A target surface energy among films with (010) faces

Out of 8 films with (010) faces, one with a surface energy of 0.331 J/m² is sought, within 0.020 J/m². Each candidate is calculated in turn with RPBE in SIESTA. Earlier calculations give the mean nearest-neighbour distance for each candidate, as listed below.

| candidate | crystal structure | film | mean nearest-neighbour distance (Å) |
|---|---|---|---|
| HfWO4(010) | Cmmm | 10.5 Å | 2.011 |
| NiCu4Ag(010) | Cm | 5.5 Å | 2.563 |
| CuAuSn8(010) | C222 | 17.7 Å | 2.848 |
| Ta2O5(010) | Cmmm | 19.7 Å | 1.951 |
| Ga3SbP2(010) | Imm2 | 6.1 Å | 2.470 |
| PtOsO4(010) | Cmmm | 12.9 Å | 1.984 |
| GaIn2Sb2As(010) | Imm2 | 13.5 Å | 2.717 |
| In3AsP2(010) | Imm2 | 12.8 Å | 2.620 |

Among films with (010) faces, a larger mean nearest-neighbour distance mostly goes with a lower surface energy, according to earlier results. The search uses this as a guide.

First comes Ga3SbP2(010), with a surface energy of 0.646 J/m². That is too high, so the next candidate has a larger mean nearest-neighbour distance: CuAuSn8(010), with 2.848 Å. It gives 0.309 J/m². A linear estimate through the last two points gives a mean nearest-neighbour distance of about 2.823 Å. The nearest candidate still untried is GaIn2Sb2As(010), at 2.717 Å, and it gives 0.326 J/m². That matches the target of 0.331 J/m², so this is the crystal sought. The search stops here.